Our task is to find, among 13 crystals that contain oxygen, a crystal whose band gap is 1.174 eV, within 0.100 eV. We use PBEsol in VASP and calculate one candidate after another. Earlier calculations give us the formation energy of every candidate, listed here:

\begin{tabular}{lr}
\hline
candidate & formation energy (eV/atom) \\
\hline
LiLaRu2O6 (P4/mmm) & -1.7462 \\
GdYH2O4 (Pm) & -2.7322 \\
BaSrNbAlO6 (F-43m) & -3.1205 \\
Na2CoNiO4 (C2/m) & -1.2983 \\
Zr4Hf2TiNbO16 (Imm2) & -3.3501 \\
Ba3Ta2SnO9 (P6\_3/mmc) & -2.7912 \\
Li2NbCuO4 (P-6m2) & -1.7764 \\
VPO5 (P4/n) & -2.3319 \\
Bi4INO4 (C2/m) & -0.7359 \\
Sr3PbO (Pm-3m) & -1.5303 \\
Li2VO2 (C2/m) & -1.7972 \\
Sn2CO (R-3m) & 0.1741 \\
Hf2N2O (P2\_1/m) & -2.3105 \\
\hline
\end{tabular}

Here is a helpful pattern from earlier results: among crystals that contain oxygen, the band gap mostly falls as the formation energy rises. So we let the formation energy guide our choice.

First we calculate BaSrNbAlO6 and get a band gap of 3.053 eV. To bring the value down, we go to a crystal with a higher formation energy: LiLaRu2O6, at −1.7462 eV/atom. This gives 0.000 eV. The linear estimate from the last two results is a formation energy of about −2.2747 eV/atom. Among those left, Hf2N2O is nearest at −2.3105 eV/atom, and its result is 1.136 eV. That is the crystal we wanted. The search ends here.